It is to be determined at which share of Zr replaced by Hf a lattice parameter c of 6.9023 Å ± 0.0009 Å is obtained for BaZrS3 (Pnma). PBEsol calculations are run in VASP for this. The runs are restricted to 0, 25, 50, 75 and 100 %.

First, 75 % is tried. This gives 6.9069 Å. This lies above the target. To see which way to go, a second run is made at 100 %, which gives 6.9020 Å. The result lies close enough to the target, and no further runs are needed. In total, two runs were made. Between the runs, interpolation gives about 98.5 % for exactly 6.9023 Å.